I went looking among 9 crystals that contain arsenic for one with a mean nearest-neighbour distance of 2.3940 Å (tolerance 0.0090 Å), running the chgnet package with CHGNet 0.3.0 on one candidate after another.

Here are the candidates with their mean atomic mass, which I had beforehand:

| candidate | structure | mean atomic mass (u) |
|---|---|---|
| In4As3P | P-43m | 89 |
| BaCo2As2 | I4/mmm | 81 |
| ScAsO4 | I-4 | 31 |
| Al5As3P2 | R3m | 42 |
| Ga5As4P | R3m | 68 |
| Ga2AsP | R3m | 61 |
| GaAl3As4 | P-43m | 56 |
| Ga3SbAs2 | P3m1 | 80 |
| SrZn2As2 | P-3m1 | 74 |

I chose with one rule in mind: for crystals that contain arsenic, earlier results show the mean atomic mass and the mean nearest-neighbour distance mostly rise together, so a higher mean atomic mass points to a larger mean nearest-neighbour distance.

I started with Ga5As4P, whose mean nearest-neighbour distance came out at 2.4453 Å. Too high. Next I took Ga2AsP, whose mean atomic mass is lower (61 u), and got 2.3924 Å. So this is the crystal I was looking for, and I stopped after two runs.